The aim is to find the share of N replaced by C at which Hf2Ti2NbN5 (Imm2) has a density of states near the Fermi level of 0.39 states/eV per atom, within 0.02 states/eV per atom. Method: LDA in SIESTA. All geometries come from an earlier relaxation with r2SCAN. Runs are possible only at the following settings: 0, 40, 60, 80 and 100 %.

The first run, at 100 %, gives 0.23 states/eV per atom. Starting at the extreme setting left a value that is too low. Every remaining setting lies on one side. The next run uses 80 % and gives 0.26 states/eV per atom. The last step moved toward the target but fell short. A run further on, at 60 %, gives 0.31 states/eV per atom.

A straight line through the two latest runs points to about 28 %. The run at 40 %, closest to it, gives 0.34 states/eV per atom. A straight line through the last two runs reaches the target at about 7 %. The nearest available setting is 0 %, which gives 0.42 states/eV per atom. Neither neighbour is within the tolerance: 0 % and 40 % bracket 0.39 states/eV per atom but both miss. Closest: 0 %, at 0.42 states/eV per atom. A straight line between the two gives roughly 15 %.